Which of 9 films that contain calcium has a band gap of 3.7 eV (tolerance 0.2 eV)? Candidates are evaluated sequentially with PBE in VASP 6.6.1. Previously calculated mean nearest-neighbour distances for all candidates are as follows.

| candidate | crystal structure | film | mean nearest-neighbour distance (Å) |
|---|---|---|---|
| Ca6MgAu(100) | C2/m | 11.8 Å | 3.000 |
| CaCdF4(100) | Pmmn | 7.8 Å | 2.304 |
| CaGa2As2(11-20) | R-3m | 4.0 Å | 2.536 |
| SrCa(110) | P4/mmm | 11.5 Å | 3.980 |
| CaMg2Sb2(0001) | P-3m1 | 7.6 Å | 2.885 |
| SrCa2BiP(110) | P4/mmm | 9.2 Å | 2.928 |
| CaF2(111) | – | 13 Å, F at the surface | 2.381 |
| CaLaSb4(010) | – | 9 Å, La at the surface | 3.023 |
| CaMnBi2(100) | P4/nmm | 9.1 Å | 2.900 |

Among films that contain calcium, previous calculations indicate that those with a larger mean nearest-neighbour distance mostly have a smaller band gap, which is used to select the next candidate. For SrCa(110), the first candidate, the calculated band gap is 0.0 eV. The value falls short of the target. CaLaSb4(010), whose mean nearest-neighbour distance is smaller at 3.023 Å, is calculated next. It gives 0.0 eV. The result is too low. Next is a crystal with a smaller mean nearest-neighbour distance: CaCdF4(100), with 2.304 Å. It gives 3.8 eV. As this result lies within tolerance of the target value, this crystal is the one sought.